For KF (zinc blende) we are looking for the pressure that gives a density of 3.0 g/cm³, with a tolerance of 0.1 g/cm³. The calculations use PBE in the unnamed code. The list of possible settings is short: -1, 0, 4.2, 9, 30, 45 and 60 GPa. Nothing outside that list can be run.

A first run at 0 GPa gives 1.8 g/cm³.
The value so far is too low. We know that pressure raises the density, so the next setting should be on the side this points to. That is 9 GPa, and it gives 2.4 g/cm³.
The last step helped but didn't go far enough. At 45 GPa, further along, we get 3.3 g/cm³.
Putting a straight line through the last two results puts the target at roughly 33.0 GPa. The closest setting is 30 GPa, and there we get 3.0 g/cm³.
That is within the tolerance, and the search stops after four runs.